Re2PbO6 (R-3m): density against strain along [0001] under uniaxial stress

For Re2PbO6 (R-3m), the density depends on the strain along [0001] under uniaxial stress. Using PBE in VASP, we search for the strain along [0001] under uniaxial stress that gives 8.943 g/cm³, within 0.020 g/cm³. Consider only -2.4, -1.2, 0, +1.2 and +2.4 %, since runs at any other setting are not possible here.

A first calculation at 0 % gives 9.153 g/cm³. The value so far is too high. Since stretching a crystal usually lowers its density, the next setting is +1.2 %. It gives 9.044 g/cm³.

The line through the two most recent results meets the target at roughly +2.3 %. Rounded to an available setting, this is +2.4 %, giving 8.944 g/cm³. This meets the target of 8.943 g/cm³ within the tolerance. The search ends after three runs.